### The volume per atom of Ba3N (P6_3/mcm) as the strain along [0001] under uniaxial stress is varied

Our question concerns Ba3N (P6_3/mcm): what strain along [0001] under uniaxial stress brings its volume per atom to 45.613 Å³, give or take 0.040 Å³? To find out, we run PBE calculations in Quantum ESPRESSO 7.5. Only -1, -0.5, 0, +0.5 and +1 % are available as settings for the runs, and any answer must be chosen from among them.

We begin with a run at -1 %, which gives 44.991 Å³. Our current result is too low, and we know that stretching a crystal usually gives it more volume. This tells us which side of the range to search, and the next run, with 0 %, gives 45.434 Å³. A straight line through the last two runs reaches the target at about +0.40 %. The nearest available setting is +0.5 %, and it gives 45.615 Å³. The result is within the accepted tolerance, so we can stop.

For reference, all of these runs are collected in the following table in the order they were made.

| strain (%) | volume per atom (Å³) |
|---|---|
| -1 | 44.991 |
| 0 | 45.434 |
| 0.5 | 45.615 |